Among 10 crystals that contain bismuth, one with a maximum zone-centre phonon frequency without LO shift of 631.42 cm⁻¹ to within 20.00 cm⁻¹ is sought. Candidates are calculated one after another, using MACE-MPA-0 in MACE.

Values of volume per atom for the candidates, as obtained in earlier calculations, are collected below.

| candidate | structure | volume per atom (Å³) |
|---|---|---|
| La2ScBiO6 | Fm-3m | 15.43 |
| Sr4Bi2PN | Amm2 | 31.56 |
| BaNaTiBiO6 | F-43m | 13.88 |
| ScAlBi2O6 | C2/m | 13.04 |
| BaHfBi2O6 | R32 | 17.18 |
| TiAl2BiO6 | P4/mmm | 10.43 |
| KLaNbBiO6 | F-43m | 15.73 |
| Bi2Sb2Te3Se3 | Pm | 32.30 |
| ZrCoBi | half-Heusler | 19.96 |
| BaFePbBiO6 | F-43m | 14.41 |

For crystals that contain bismuth, earlier results indicate that the maximum zone-centre phonon frequency without LO shift is mostly lower where the volume per atom is larger. This trend is used to select the next candidate.

The search begins with KLaNbBiO6, which gives 798.10 cm⁻¹.

With the value too high, the next choice is ZrCoBi, whose volume per atom of 19.96 Å³ is larger. The calculation gives 222.24 cm⁻¹.

A linear estimate from the last two results puts the target near a volume per atom of 16.95 Å³. The nearest remaining candidate is BaHfBi2O6 (17.18 Å³), which yields 643.55 cm⁻¹.

With this result the target of 631.42 cm⁻¹ is met within the tolerance, and the search among the crystals ends here.